To find a crystal among 10 crystals that contain lutetium with a minimum direct gap of 2.801 eV (within 0.200 eV), I calculated candidates one at a time using HSE06@PBE in GPAW. The crystal structures had been relaxed with PBEsol before these calculations.

For all candidates, the mean atomic mass is known beforehand:

```
candidate  structure  mean atomic mass (u)
LuAl2BiO6     P4/mmm                 53.39
LuYSi2O7          C2                 39.28
LaLuO3        P2_1/m                 72.38
LiLuF4        I4_1/a                 42.98
LuBS3           R-3c                 56.39
LuSF            R-3m                 75.34
KLuF4           R-3m                 48.34
NaLu2AgO4      I-4m2                 68.10
LuBSe3          R-3c                 84.54
LaLuY2O6          Pm                 58.77
```

To pick the next candidate, it helps that earlier results for crystals that contain lutetium show the minimum direct gap mostly falling as the mean atomic mass rises: a higher mean atomic mass tends to mean a smaller minimum direct gap.

1. First up is LuBS3, which gives 3.618 eV.
2. Too high. Moving to a higher mean atomic mass, the next candidate is LaLuY2O6 at 58.77 u, giving 5.957 eV.
3. Against expectation, LaLuY2O6 lands further from the target, which shows that mean atomic mass isn't the only factor. Since the result is above the target, I picked LuSF, with a higher mean atomic mass of 75.34 u, and got 4.367 eV.
4. With the last result too high, LuBSe3 follows (mean atomic mass 84.54 u, which is higher), and it gives 2.863 eV.

Close enough: this is the crystal that was wanted.